This search looked among 11 crystals of three elements for one with a maximum zone-centre phonon frequency without LO shift of 101.3 cm⁻¹, within 20.0 cm⁻¹. Candidates were calculated one after another using MACE-MPA-0+D3(BJ) in MACE.

The table below gives the known mean atomic mass of each candidate.

| candidate | structure | mean atomic mass (u) |
|---|---|---|
| NaNbO3 | R3c | 32.8 |
| HfTiS4 | I4_1/amd | 59.1 |
| BaIBr | half-Heusler | 114.7 |
| MoTeSe | P6_3mc | 100.8 |
| LuGaO3 | R32 | 58.5 |
| Cs2RbI3 | I4/mmm | 122.0 |
| YTaO4 | P-4m2 | 55.6 |
| Al6Se5S | Cm | 49.1 |
| CsZnCl3 | cubic perovskite | 60.9 |
| MoSeS | P6_3mc | 69.0 |
| AlIn3O6 | Cm | 46.7 |

Earlier results for crystals of three elements showed that those with a higher mean atomic mass mostly had a lower maximum zone-centre phonon frequency without LO shift. This guided the choice of candidates.

1. The search started from NaNbO3, which gave 902.4 cm⁻¹.
2. The result was above the target, and the next candidate was chosen with a higher mean atomic mass. This was Cs2RbI3 (122.0 u), which gave 78.4 cm⁻¹.
3. A linear estimate from the last two results placed the target near a mean atomic mass of 119.5 u. The closest remaining candidate was BaIBr, at 114.7 u, which gave 89.3 cm⁻¹.

This crystal satisfied the target within the tolerance, and no further candidates were checked.